## Si2GeSnO8 (Pm): density against biaxial strain in the (001) plane

Aim: find the biaxial strain in the (001) plane at which Si2GeSnO8 (Pm) has a density of 5.77 g/cm³, within 0.01 g/cm³. Method: r2SCAN+D3(BJ)-ATM, run in the unnamed code. The available settings are -1.5, -0.75, 0, +0.75 and +1.5 %, and no others.

At 0 %, the first calculation gives 5.69 g/cm³.

The value so far is too low. Since stretching a crystal usually lowers its density, the next setting is -1.5 %, on the side this points to. It gives 5.77 g/cm³. This lies close enough to the target of 5.77 g/cm³, and the search stops after two runs.